Value of biaxial strain in the (001) plane giving a required density for Mg3ZnO4 (Cmmm)

The density of Mg3ZnO4 (Cmmm) is to reach 4.582 g/cm³, within 0.010 g/cm³, by choice of the biaxial strain in the (001) plane. Runs use PBEsol in VASP. Calculations can be run at -3, -2, -1 and 0 % only.

First run at 0 %: 4.450 g/cm³.

So far the result is too low, and because stretching a crystal usually lowers its density, the search moves to −2 %: 4.581 g/cm³. That is close enough to the target, so the search stops here.